Finding the strain along [010] under uniaxial stress that gives AlGa3In2P6 (Cm) the wanted volume per atom

Goal: find the strain along [010] under uniaxial stress at which the volume per atom of AlGa3In2P6 (Cm) is 22.15 Å³, give or take 0.03 Å³. The calculations are done with PBEsol in Quantum ESPRESSO. The available settings are -3, -1.5, 0, +1.5 and +3 %, and no others can be run.

The first result, at 0 %, is 21.81 Å³. Running +1.5 % next gives 21.98 Å³. The choice of side comes from the fact that stretching a crystal usually gives it more volume, and the value before it was too low. A linear estimate from the last two runs gives about +3.0 %. The nearest setting we can use is +3 %, and it gives 22.13 Å³. That lands within the tolerance, so we are done after three runs.

For reference, this is the full list of runs, oldest first:

| strain (%) | volume per atom (Å³) |
|---|---|
| 0 | 21.81 |
| 1.5 | 21.98 |
| 3 | 22.13 |